### Finding the biaxial strain in the (11-20) plane that gives MnFe3 (R-3m) a chosen strain normal to the plane

The question is which biaxial strain in the (11-20) plane brings the strain normal to the plane of MnFe3 (R-3m) to -0.52 %, within 0.07 %. Calculations with PBEsol in GPAW answer it. The set of possible settings is limited to -1, -0.5, +0.5 and +1 %.

Run one is at +0.5 %. It gives -0.37 %. The value so far is too high. It is known that a crystal that is stretched in a plane usually gets thinner across it. This points to +1 %. The run there gave -0.74 %. No setting meets the target. The neighbouring settings +0.5 % and +1 % bracket -0.52 %. Neither result is within the tolerance. The closer one is +0.5 %, at -0.37 %. A straight line between the two reaches -0.52 % at about +0.70 %.